To find the biaxial strain in its plane at which Bi2Te2Se (single layer) attains an effective hole mass of 0.66 mₑ, within 0.02 mₑ, we performed a series of PBE+rVV10L calculations with VASP. Since runs are possible only at -0.75, 0, +0.75 and +1.5 %, the answer is restricted to these values.

The search started from 0 %, which gives a value of 0.35 mₑ. With the value below the target and only one run available, we probed the dependence with a calculation at +0.75 %, which gives 0.61 mₑ. The direction of the last step was correct, but its size was insufficient. A run further along, at +1.5 %, gives 0.65 mₑ. This is close enough to the target of 0.66 mₑ to fall within the tolerance, which ended the search.